This section searches 13 crystals of space group P3m1 for one with an effective hole mass of 1.13 mₑ. A deviation of 0.03 mₑ is allowed. Each candidate is calculated separately with r2SCAN+rVV10 in VASP 6.6.1. The crystal structures had been relaxed with PBE+D3(BJ) before these calculations. Earlier calculations provide the minimum direct gap of all candidates. These values are listed below.

| candidate | minimum direct gap (eV) |
|---|---|
| Mo2Se3S | 1.3 |
| GaIn3Se4 | 0.7 |
| GaIn3TeSe3 | 0.6 |
| GaIn3Te2Se2 | 0.6 |
| PtSn2SeS5 | 1.6 |
| Zr2Se3S | 1.2 |
| GaIn3Se2S2 | 1.0 |
| Zr2SeS3 | 1.3 |
| WMoTe2Se2 | 1.3 |
| Ga6In2TeSe7 | 0.8 |
| Ga2SeS | 1.5 |
| ZrSn4Se2S8 | 1.3 |
| In4TeSeS2 | 0.5 |

The choice of candidate follows earlier results. For crystals of space group P3m1, the minimum direct gap and the effective hole mass mostly rise together.

The first candidate is Ga6In2TeSe7. Its effective hole mass comes out as 0.22 mₑ. This result is too low. So the next candidate should have a larger minimum direct gap. I chose Ga2SeS, with a minimum direct gap of 1.5 eV. It gives 0.34 mₑ. This is too low. The next choice is PtSn2SeS5, which has a larger minimum direct gap of 1.6 eV. Its result is 1.13 mₑ. The target of 1.13 mₑ is met within the tolerance. The search over crystals took three runs.